To find the biaxial strain in the (0001) plane at which Cd2TeSe (R-3m) has a volume per atom of 24.83 Å³ (within 0.07 Å³), I ran PET-MAD-S 1.6 calculations in UPET. Runs are restricted to the following settings: -2.4, -1.2, 0, +1.2 and +2.4 %.

The first run is at 0 % and gives 25.53 Å³. So far the value is too high. The next setting follows from the fact that stretching a crystal usually gives it more volume, which points to -2.4 %. Its result is 24.84 Å³. This is close enough to 24.83 Å³, and the search ends after two runs.